I wanted to find the biaxial strain in the (001) plane at which the density of MoSi2 (I4/mmm) reaches 6.56 g/cm³, within 0.02 g/cm³, using r2SCAN calculations in the unnamed plane-wave code. Only the settings -2.4, -1.2, 0, +1.2 and +2.4 % are open to me for calculations.

At 0 %, the first result was 6.30 g/cm³. The last value was too low. Because stretching a crystal usually lowers its density, I chose -1.2 % for the next run, and it gave 6.43 g/cm³. A straight line through the last two runs reaches the target at about -2.4 %. The nearest available setting is -2.4 %, which gave 6.55 g/cm³. The result lies within the tolerance of the target, so no further runs are needed.